This section describes a search for the pressure at which the calculated mean nearest-neighbour distance of La (P6_3/mmc) equals 3.649 Å within 0.003 Å. All runs used PBE as implemented in Quantum ESPRESSO. Runs are available at 0, 0.5, 1 and 1.5 GPa and at no other settings.

Starting at 0.5 GPa, we obtain 3.695 Å.

Because pressure usually brings the atoms closer together, a result that is too high points towards 1 GPa. The calculation at that setting gives 3.672 Å.

From the last two runs, a linear estimate puts the target at approximately 1.50 GPa. At 1.5 GPa, the closest available setting, the value is 3.650 Å.

With the target of 3.649 Å now matched within the tolerance, the search ends after three runs.